Search among crystals of space group R3 for a target band gap

To find which of 13 crystals of space group R3 has a band gap of 5.349 eV within 0.200 eV, I calculated the candidates one by one with GLLB-SC in GPAW 26.7.0. The structures used here are those obtained from an earlier relaxation with PBEsol. The table below gives the known mean atomic mass for every candidate.

```
candidate   mean atomic mass (u)
Na2HfMoO6                     42
Zn3TeS2                       65
Ge3Sn3N8                      49
Hf3Ge3N8                      62
Al2Te3                        87
Hf3Si3N8                      52
ScAl2GaO6                     26
Al2Se3                        58
AlIn3O6                       47
Li2NbAsO6                     28
Hf3Sn3N8                      72
AlGa3O6                       33
ScAlGaInO6                    35
```

Among crystals of space group R3, a higher mean atomic mass has mostly gone with a smaller band gap in earlier results, and I chose candidates accordingly.

The first candidate is AlGa3O6, whose band gap comes out as 5.708 eV. Because this is too high, I picked Na2HfMoO6 next, with a higher mean atomic mass (42 u). The calculation yields 3.692 eV. Drawing a straight line through the two most recent results gives a mean atomic mass of roughly 35 u. I therefore calculated ScAlGaInO6 (35 u), the nearest candidate left, and obtained 5.487 eV. This crystal is therefore the one I was looking for.